Which of 10 crystals that contain palladium has a maximum atomic spin moment of 1.7 μB, to within 0.1 μB? To answer this, candidates are calculated one after another with WC in SIESTA 5.4.2. Prior to these calculations, all structures were relaxed with PBEsol. The candidates and their density of states near the Fermi level, as known from earlier calculations, are given in the table below.

```json
[
  {"candidate": "Ni3Pd4", "structure": "R-3m", "DOS within 0.2 eV of the Fermi level (states/eV per atom)": 1.6},
  {"candidate": "MnFeNi3Pd3", "structure": "Pmmm", "DOS within 0.2 eV of the Fermi level (states/eV per atom)": 0.7},
  {"candidate": "Mn3Pd3AsP2", "structure": "P-6", "DOS within 0.2 eV of the Fermi level (states/eV per atom)": 0.7},
  {"candidate": "CoPd6Pt", "structure": "R-3m", "DOS within 0.2 eV of the Fermi level (states/eV per atom)": 1.4},
  {"candidate": "Co2Pd", "structure": "P4/mmm", "DOS within 0.2 eV of the Fermi level (states/eV per atom)": 1.8},
  {"candidate": "Fe3Co2Pd", "structure": "P4/mmm", "DOS within 0.2 eV of the Fermi level (states/eV per atom)": 0.6},
  {"candidate": "FePd", "structure": "R-3m", "DOS within 0.2 eV of the Fermi level (states/eV per atom)": 0.8},
  {"candidate": "NiPd", "structure": "C2/m", "DOS within 0.2 eV of the Fermi level (states/eV per atom)": 1.5},
  {"candidate": "Ni2PdPt", "structure": "C2/m", "DOS within 0.2 eV of the Fermi level (states/eV per atom)": 1.5},
  {"candidate": "Co6Pd", "structure": "C2/m", "DOS within 0.2 eV of the Fermi level (states/eV per atom)": 1.0}
]
```

Since earlier results for crystals that contain palladium show a smaller maximum atomic spin moment mostly where the density of states near the Fermi level is higher, the candidates are chosen with this in view.

The search begins with NiPd, which gives 0.8 μB. This is too low, so a crystal with a lower density of states near the Fermi level is taken next. The choice is Co6Pd, with a density of states near the Fermi level of 1.0 states/eV per atom, and it gives 1.7 μB. This result matches the target within the tolerance, so the crystal is the one being looked for. The search required two runs.